Target: a volume per atom of 23.78 Å³ ± 0.03 Å³ for La2AsN (P4/mmm), by adjusting the strain along [110] under uniaxial stress. Calculations: PBEsol, VASP. Settings available for runs: -1.2, 0, +1.2 and +2.4 %. Intermediate values are not covered.

A first run at -1.2 % yields 23.61 Å³.

The current result is too low, and stretching a crystal usually gives it more volume. The search therefore moves to +1.2 % and obtains 23.98 Å³.

From a linear estimate the target lies at about -0.1 %. Running at the nearest setting, 0 %, yields 23.79 Å³.

This is within the tolerance, so the search ends.